The biaxial strain in the (0001) plane needed for a given volume per atom of Ge3C2S2 (P3)

The question here is at which biaxial strain in the (0001) plane the volume per atom of Ge3C2S2 (P3) reaches 19.504 Å³, within 0.050 Å³. Calculations with PBEsol in GPAW answer it. One thing to be aware of is that the setting cannot be varied freely. Runs are possible at 0, +1, +2 and +3 % and at no other values.

The first run, at 0 %, gives 18.797 Å³.

The current result is too low, and stretching a crystal usually gives it more volume. Putting those two together, the next setting to try was +1 %. It gave 19.151 Å³.

If the value changed linearly, the target would be reached near +2.0 %. So the next run is at +2 %, the nearest setting available, giving 19.518 Å³.

That is close enough to 19.504 Å³, so no further runs were needed.